Finding the strain along [010] under uniaxial stress that gives In2Ge2O7 (C2/m) its target band gap

We want the strain along [010] under uniaxial stress at which the band gap of In2Ge2O7 (C2/m) comes to 2.026 eV, give or take 0.005 eV. Calculations with PBEsol+D3(BJ) in GPAW 26.7.0 should tell us. The geometries were taken as relaxed with PBEsol, a different method from the one used for these results. For this study, runs are limited to -2, -1, 0, +1 and +2 %, with nothing in between.

The first run, at 0 %, gives 2.004 eV. That is too low, and one run does not show which way to move, so the second run goes at +1 %. It gives 1.977 eV. From the last two runs, a linear estimate lands at about −0.8 %. The closest setting we can use is −1 %. Result: 2.028 eV. The search ends here, since this is within the tolerance. Total: three runs.